# Searching crystals of space group Pc for a wanted formation energy

Which of 12 crystals of space group Pc has a formation energy of -2.22 eV/atom, within 0.09 eV/atom? I calculated the formation energy for one candidate at a time, using PBEsol in VASP. Each candidate's mean atomic mass is known beforehand and listed here.

```
candidate,mean atomic mass (u)
NaLiB2O4,14.4
As4SeS,68.5
CaZrHg2S4,82.6
Cs2H2SeSO8,36.2
Ga3InO6,42.0
VMo3C2,60.5
ZnCd2HgS4,77.4
ZnAg2SiSO3,48.7
ZrSnO4,45.7
ScTaO4,48.3
MgZnPI,61.9
KH2Cl3O,23.4
```

The choice of candidates rests on earlier results for crystals of space group Pc: those with a higher mean atomic mass mostly have a higher formation energy.

1. As4SeS comes first. The calculation gives 0.07 eV/atom.
2. The value is too high, so a lower mean atomic mass is needed. KH2Cl3O, at 23.4 u, gives -1.07 eV/atom.
3. Too high. I moved to a lower mean atomic mass with NaLiB2O4 (14.4 u), which gives -2.34 eV/atom.

After three runs, I have stopped the search with nothing found. The results and the search rule put the mean atomic mass of the wanted crystal between 14.4 u and 23.4 u, with -2.22 eV/atom as the aim, but no candidate left untried lies in that interval. The closest was NaLiB2O4, with -2.34 eV/atom.